# ZrHf2Si3N8 (P1): biaxial strain in the (010) plane required for a target effective electron mass

The biaxial strain in the (010) plane is sought at which ZrHf2Si3N8 (P1) has an effective electron mass of 1.11 mₑ, within 0.01 mₑ, using calculations with optB88-vdW in SIESTA. Structural relaxation had been carried out separately, with PBEsol. Runs could be performed at -2, -1, 0 and +2 % and at no other settings.

The first run, at 0 %, gives 1.08 mₑ. The value is too low, but one run cannot show the direction. A second run at +2 % gives 1.07 mₑ.

The step moved away from the target. On the other side, at -1 %, the result is 1.13 mₑ. The target of 1.11 mₑ lies between the results for the neighbouring settings -1 % and 0 %, yet neither comes within the tolerance. The closer is -1 %, with 1.13 mₑ, and a straight line between the two results reaches the target at about -0.6 %.